Goal: among 8 single layers that contain selenium, find one with an electron affinity of 4.365 eV, within 0.030 eV. Electron affinity is calculated one candidate at a time with PBE+rVV10L in VASP. These calculations start from structures relaxed with PBE+D3(BJ). Earlier calculations supply band gap for all candidates, listed below.

```
candidate  band gap (eV)
SnSe2              0.750
Sb2Se3             0.782
Bi2Se3             0.918
As2Se3             0.757
PtSeS              1.468
HfSeS              0.714
ZrSe2              0.357
PtSe2              1.321
```

Earlier results for single layers that contain selenium show that a larger band gap mostly comes with a smaller electron affinity. This guides the choice of candidate.

First candidate: HfSeS. Electron affinity: 5.032 eV.

The result is above target, so PtSe2, with a larger band gap of 1.321 eV, is next. It gives 4.361 eV.

This crystal meets the target within tolerance. The search stops here.